Find the share of La replaced by Bi for which the mean nearest-neighbour distance of LaInO3 (Pnma) equals 2.1720 Å, within 0.0010 Å. The calculations use LDA and run in CP2K. The allowed settings are 0, 25, 50, 75 and 100 %. We cannot run a calculation at any other setting.

The first run is at 25 %. It gives 2.1882 Å. We are too high, but one run cannot show the way. The next run is at 75 %. It gives 2.1751 Å. The last step went the right way, but not far enough. So the next run is at 100 %, further on. It gives 2.1716 Å. The target of 2.1720 Å is reached within the tolerance. The search ends after three runs.